## Searching among crystals of space group Amm2 that contain arsenic for a prescribed Young's modulus

The question is which of 11 crystals of space group Amm2 that contain arsenic has a Young's modulus of 55 GPa, to within 2 GPa. The Young's modulus is calculated for one candidate at a time with UPET 0.3.1 at the PET-OMat-S level.

Previous calculations provide the mean nearest-neighbour distance for all of the candidates. These values are given below.

| candidate | mean nearest-neighbour distance (Å) |
|---|---|
| HfTiOs2As2 | 2.5660 |
| In4SbAs2P | 2.6577 |
| Al4AsP3 | 2.3959 |
| GaIn3BiAs3 | 2.6761 |
| In8As5P3 | 2.6208 |
| Ga3InSb3As | 2.6171 |
| Ga4SbAs2P | 2.4639 |
| AlIn3BiAs3 | 2.6611 |
| Ga3InSbAs3 | 2.5665 |
| Al3GaSbAs3 | 2.5124 |
| Al4SbAs2P | 2.4639 |

Among crystals of space group Amm2 that contain arsenic, a larger mean nearest-neighbour distance has generally gone together with a lower Young's modulus in earlier results. The search makes use of this.

We begin with Al4SbAs2P, which gives 89 GPa. The next candidate, HfTiOs2As2, has a larger mean nearest-neighbour distance, namely 2.5660 Å, since the last result was too high. Its value is 156 GPa. Against expectation, HfTiOs2As2 lies further from the target than before, which shows that the mean nearest-neighbour distance alone does not decide the outcome. We proceed with the search. As the result exceeds the target, the next candidate should have a larger mean nearest-neighbour distance. AlIn3BiAs3, with 2.6611 Å, yields 56 GPa. This is the crystal that was looked for, and no further candidates need be examined.